### Screening crystals of space group Imm2 by minimum direct gap

Which of 9 crystals of space group Imm2 has a minimum direct gap of 3.168 eV, within 0.090 eV? The minimum direct gap is calculated with LDA in CP2K for one candidate at a time. Prior to the calculations, r2SCAN was used to relax the crystal structures. Already known for each candidate is the mean atomic mass, given in the following table.

```
candidate,mean atomic mass (u)
Al2Ga3N5,33.32
Al2Ga3P5,41.80
MgAl2Ga2CdO8,32.72
Ga5As3P2,63.53
Al2Ga2InN5,37.83
Al2Ga3As5,63.77
Al2Ga3Sb5,87.19
ZnCdHgTe3,126.86
GaB2N3,22.23
```

Since earlier results for crystals of space group Imm2 show a higher mean atomic mass mostly going with a smaller minimum direct gap, the candidates are chosen accordingly.

Calculated first, Al2Ga2InN5 gives 1.543 eV. Since the result is too low, the next candidate has a lower mean atomic mass. This is GaB2N3, at 22.23 u, and it gives 3.201 eV. The crystal thus meets the target within the tolerance, and the search ended.